A wanted minimum direct gap among crystals that contain bismuth

Which of 11 crystals that contain bismuth has a minimum direct gap of 1.0 eV, within 0.1 eV? This is found by calculations with HSE03 in VASP, one candidate at a time. For the structures, an earlier relaxation with PBE was used. The table below gives the known mean atomic mass of every candidate.

| candidate | mean atomic mass (u) |
|---|---|
| CsTi2BiO6 (P4/mmm) | 53 |
| CdBiS2Br (C2/m) | 93 |
| Bi2Se3 (Pnma) | 131 |
| Li6BiAs (P4/mmm) | 41 |
| NaBiS2 (Fdd2) | 74 |
| LiTi2BiO6 (Pmm2) | 41 |
| Bi2S3 (Pnma) | 103 |
| Bi2Te3 (Pnma) | 160 |
| ScAlBi2O6 (R3) | 59 |
| CdBi2S4 (I-42d) | 94 |
| ScBiO3 (R3c) | 60 |

The choice is guided by earlier results for crystals that contain bismuth. In these, a higher mean atomic mass mostly went with a smaller minimum direct gap.

The search begins with Bi2Se3. It gives 1.4 eV. Too high a value is found. Next comes Bi2Te3, whose mean atomic mass is higher, at 160 u. The result is 1.0 eV. This crystal is accordingly the one looked for, and no further crystals are examined.